PET-MAD-S 1.6 calculations in UPET 0.3.1 are used to find, among 13 crystals that contain gallium, one with a mean nearest-neighbour distance of 2.70 Å. A result within 0.03 Å counts as a match. Candidates are calculated one by one. For all candidates, the mean atomic mass is known in advance. It is listed here.

| candidate | mean atomic mass (u) |
|---|---|
| Y3GaC (Pm-3m) | 69.69 |
| AlGaIn2Sb4 (P-4m2) | 101.67 |
| MgGaInO4 (R3m) | 38.98 |
| AlGaInP3 (P3m1) | 50.74 |
| AlGaTe3 (C2/m) | 95.90 |
| Ga3In2P5 (Cm) | 59.37 |
| AlGaAu6F12 (R-3m) | 75.33 |
| GaCuS2 (R3m) | 49.35 |
| Ga3SbN4 (Pm) | 48.37 |
| GaIn3P4 (Pmm2) | 67.26 |
| Al5GaAs6 (Cm) | 54.51 |
| AlGaCu2O4 (P-3m1) | 35.97 |
| Sc6GaInN8 (C2) | 35.40 |

Earlier results for crystals that contain gallium show that a higher mean atomic mass mostly goes with a larger mean nearest-neighbour distance. This guides the choice of candidates.

The first candidate is Y3GaC. Its mean nearest-neighbour distance comes out at 2.62 Å. Too low. AlGaAu6F12 is chosen next for its higher mean atomic mass of 75.33 u. The result is 2.03 Å. AlGaAu6F12 did not behave as the rule of thumb expects. Its result went further from the target. So the mean atomic mass alone does not decide. As the result is too low, the search moves to a higher mean atomic mass, choosing AlGaIn2Sb4 (101.67 u). This gives 2.72 Å. The search ends with this crystal, after three runs. Its result is within the tolerance.